Matching a wanted formation energy within a set of crystals that contain bismuth

This search looks among 10 crystals that contain bismuth for one with a formation energy of −2.34 eV/atom, within 0.10 eV/atom. Candidates are calculated one by one with PBEsol in VASP. Earlier calculations report the mean nearest-neighbour distance for all candidates. The values are collected in the following table.

```
candidate      structure  mean nearest-neighbour distance (Å)
LaScAl4Bi2O12      P-42m                                1.983
Bi4SeS5           P2_1/m                                2.688
ScRu2BiO6         P4/mmm                                2.071
Ba2BiPO6           Fm-3m                                2.031
TiFe2BiO6             R3                                1.979
GeBiSbTe4          I-4m2                                2.990
LiZn4Bi2P         P4/mmm                                2.616
LiZr2BiO6             R3                                2.088
Li5BiO             F-43m                                2.134
BaSrBi6           P4/mmm                                3.534
```

We choose candidates using a trend in earlier results for crystals that contain bismuth. In these, the formation energy is mostly higher when the mean nearest-neighbour distance is larger. The first candidate is LaScAl4Bi2O12. Its formation energy comes out at −2.74 eV/atom. The result is below the target. The next choice is Li5BiO, with a larger mean nearest-neighbour distance of 2.134 Å. It gives −0.91 eV/atom. A linear estimate from the last two results gives a mean nearest-neighbour distance of about 2.016 Å. The closest remaining candidate is Ba2BiPO6, at 2.031 Å. It gives −2.28 eV/atom. The value fits the target within the tolerance. The search ends after three runs.